The aim is to find the biaxial strain in the (0001) plane that brings the Fermi velocity of TiSe2 (CdI2 type) to 4.03 ×10⁵ m/s, to within 0.02 ×10⁵ m/s. Each run is a calculation with LDA in Quantum ESPRESSO. Structural relaxation was done beforehand with PBE+D3(BJ), a different method from that of the calculations themselves. Calculations are available only at -1, -0.5, 0, +0.5 and +1 %.

The search begins at 0 %, which gives 4.27 ×10⁵ m/s.
This is above the target. One run does not show which way to go, so a second run is made at −0.5 %. It gives 4.37 ×10⁵ m/s.
By a linear estimate from the last two runs, the target lies at about +1.20 %. The closest setting that can be used is +1 %, and it gives 4.04 ×10⁵ m/s.
The target is reached within the tolerance, and the search finishes here.